Among 11 crystals of space group Imm2, one with a maximum zone-centre phonon frequency without LO shift of 300 cm⁻¹ is sought. The tolerance is 20 cm⁻¹. Calculations use PBE in the unnamed plane-wave code and cover one candidate per run. Known values of the bulk modulus from earlier calculations are listed for all candidates.

```
candidate   bulk modulus (GPa)
AlIn2As2N                   72
Ta2AsP                     189
TiTaN2                     291
AlIn2As2P                   58
GaIn4As5                    50
AlIn2SbAs2                  49
ZnCd4Se5                    47
ZnCd4S5                     56
ZnCd4Te5                    36
HfPtSe2S2                   37
YTiAl2O6                   183
```

The choice of candidates relies on earlier results for crystals of space group Imm2. There, the maximum zone-centre phonon frequency without LO shift mostly rises with the bulk modulus. Those with a higher bulk modulus mostly have a higher maximum zone-centre phonon frequency without LO shift. The first calculation is for Ta2AsP. The result is 375 cm⁻¹. The value lies above the target. So the next candidate should have a lower bulk modulus. YTiAl2O6 is chosen, at 183 GPa. Its result is 727 cm⁻¹. YTiAl2O6 did not bring the result closer. The bulk modulus is only a rough guide. Since the value is too high, ZnCd4Te5 follows. Its bulk modulus of 36 GPa is lower. The calculation gives 163 cm⁻¹. By a straight line through the last two points, the target needs a bulk modulus of about 72 GPa. Of the remaining crystals, AlIn2As2N is closest with 72 GPa. It yields 408 cm⁻¹. The last two results define a straight line. It reaches the target near a bulk modulus of 56 GPa. ZnCd4S5 is the nearest candidate left, at 56 GPa. It gives 293 cm⁻¹. The tolerance is met. This crystal is the result of the search.